For LaFeBi2O6 (R3), the question is which pressure yields a lattice parameter c of 13.4959 Å within 0.0800 Å. Calculations with PBEsol, carried out in VASP 6.6.1, provide the answer. Calculations are available only at the following settings: 0, 5, 10, 15 and 20 GPa.

The first run, at 0 GPa, gives 14.5698 Å. The current value is too high, and the physics offers a clear guide here: pressure usually shortens the lattice parameters. Following this, the search turns to 5 GPa, where the value is 13.9733 Å. A linear estimate from the last two results places the target near 9.0 GPa. We therefore run at 10 GPa, the closest available setting, and obtain 13.5184 Å. This meets the target of 13.4959 Å within the tolerance, which concludes the search after three runs.